Which of these 11 crystals of space group Imma has a maximum zone-centre phonon frequency without LO shift of 190 cm⁻¹, within 20 cm⁻¹? We calculate the maximum zone-centre phonon frequency without LO shift for one candidate at a time, using MACE-MPA-0 in MACE 0.3.16.

Here is the volume per atom for each candidate, as found in earlier calculations:

```
candidate  volume per atom (Å³)
ZrSnSe4                    28.2
LuYZr2O7                   13.3
AlCuW                      13.6
GeSnSe4                    25.9
ZrVMn                      15.4
HfVMn                      15.2
TaAlCu                     14.4
Zr2SiN4                    12.0
In2TeN                     28.0
ZrCrAgS4                   20.8
TiVMn                      13.9
```

Earlier results for crystals of space group Imma show that those with a larger volume per atom mostly have a lower maximum zone-centre phonon frequency without LO shift. We use this to guide our choice. For Zr2SiN4, the first one we try, the maximum zone-centre phonon frequency without LO shift is 660 cm⁻¹. To bring the value down, we go to a crystal with a larger volume per atom: In2TeN, at 28.0 Å³. This gives 457 cm⁻¹. Since the result is too high, the next candidate should have a larger volume per atom. We take ZrSnSe4 (28.2 Å³) and get 193 cm⁻¹. This crystal matches the target of 190 cm⁻¹, so we are done after three runs.